I look among 14 crystals of space group P-43m for one with a density of 4.44 g/cm³ within 0.10 g/cm³, calculating each candidate in turn with PBEsol+D3(BJ) in GPAW.

Each candidate's mean atomic mass is known beforehand and appears below.

| candidate | mean atomic mass (u) |
|---|---|
| Ga4As3P | 66.8 |
| Ga4AsP3 | 55.8 |
| GaAl3N4 | 25.8 |
| Al3GaP4 | 34.3 |
| AlGa3P4 | 45.0 |
| B4AsN3 | 20.0 |
| Zn4SeS3 | 54.6 |
| Cd4SeS3 | 78.1 |
| B4As3N | 35.3 |
| Na5Li3O4 | 16.6 |
| Ga4SbP3 | 61.7 |
| Cd3HgTe4 | 131.0 |
| Na3Li5O4 | 14.0 |
| ZnCd3Te4 | 114.1 |

I chose candidates with this in mind: among crystals of space group P-43m, earlier results show that the density is mostly higher where the mean atomic mass is higher.

Cd4SeS3 comes first, and its density is 5.25 g/cm³. To bring the value down, I pick Ga4AsP3, with a lower mean atomic mass (55.8 u), and get 4.49 g/cm³. With this result, the search is complete. This is the crystal I was after.